The task is to find the strain along [0001] under uniaxial stress at which the volume per atom of Co2Ni2RuSi10 (R3m) reaches 13.23 Å³, within 0.01 Å³. We answer this with r2SCAN calculations in VASP. In this workflow the setting can take the values -1.2, 0, +1.2 and +2.4 % and nothing in between.

At 0 %, the first calculation gives 13.09 Å³.
The current value is too low. Since stretching a crystal usually gives it more volume, the next setting has to lie on the side that corrects this, which is +2.4 %. It gives 13.23 Å³.
That is close enough to 13.23 Å³ to fall within the tolerance, and the search stops after two runs.